The task is to find, among 14 crystals that contain oxygen, a crystal with a density of 5.443 g/cm³. The tolerance is 0.200 g/cm³. The calculations use rVV10 in the unnamed code, one candidate at a time. The following table gives one known value per candidate, the mean atomic mass.

```
candidate	structure	mean atomic mass (u)
ZnCdO2	P4/mmm	52.45
CuO	Cmce	39.77
H5C9SClO	P-1	11.57
GeSnO2	Cm	55.83
La2MgMnO6	R-3	45.31
H17C20N2ClO4	P1	8.75
HgO	P3_221	108.29
Ca2LiOsO6	Fm-3m	37.33
NiO2	P6_3mc	30.23
SnO2	CdI2 type	50.24
MgGe3O4	Amm2	38.27
PbAs2Te2O2	R-3m	92.03
WTe3O12	Pmm2	47.41
H4C4NO	C2/c	8.21
```

Earlier results for crystals that contain oxygen show a pattern. Those with a higher mean atomic mass mostly have a higher density. This guides our choice among them.

The first crystal tried is NiO2. The result is 5.001 g/cm³. The result is too low. The search moves to a higher mean atomic mass. The next candidate is Ca2LiOsO6, at 37.33 u. It yields 5.425 g/cm³. The value meets the target of 5.443 g/cm³. The search ends with this crystal.